Looking among crystals of the ReO3 type for one with a given transverse speed of sound

Here the task is to pick, out of 10 crystals of the ReO3 type, one whose transverse speed of sound is 5.060 km/s, within 0.100 km/s. Each candidate is run separately with PET-MAD-S 1.6 in UPET.

Here is the volume per atom for each candidate, taken from earlier calculations:

\begin{tabular}{lr}
\hline
candidate & volume per atom (Å³) \\
\hline
WS3 & 25.3 \\
OsO3 & 13.0 \\
TcO3 & 13.0 \\
WSe3 & 29.2 \\
MoO3 & 13.6 \\
ReO3 & 13.1 \\
ScF3 & 16.4 \\
InF3 & 17.6 \\
WO3 & 13.7 \\
AlF3 & 11.7 \\
\hline
\end{tabular}

Among crystals of the ReO3 type, a larger volume per atom mostly goes with a lower transverse speed of sound, at least in earlier results. That is a useful guide here.

The first candidate is ReO3, and its transverse speed of sound comes out as 4.206 km/s. Since the result is below the target, I picked AlF3, with a smaller volume per atom of 11.7 Å³, and got 5.068 km/s. With that, the search is over, since this crystal meets the target within tolerance.